We look for the strain along [010] under uniaxial stress at which TaW2Mo (P2/m) has a uniaxial stress of 4.43 GPa. A difference of 0.60 GPa is allowed. The runs use PBEsol in GPAW. We can only run the calculation at -2, -1, +1 and +2 %. No other settings are available.

We begin with +2 % and obtain 6.24 GPa. So far the result is too high. Because more stretching needs more tensile stress, the next setting is +1 %. It gives 3.08 GPa. The search ends without a match. The settings +1 % and +2 % are next to each other, and 4.43 GPa lies between their results. Both miss the tolerance. +1 % comes closest, at 3.08 GPa. Linear interpolation between the two gives about +1.4 %.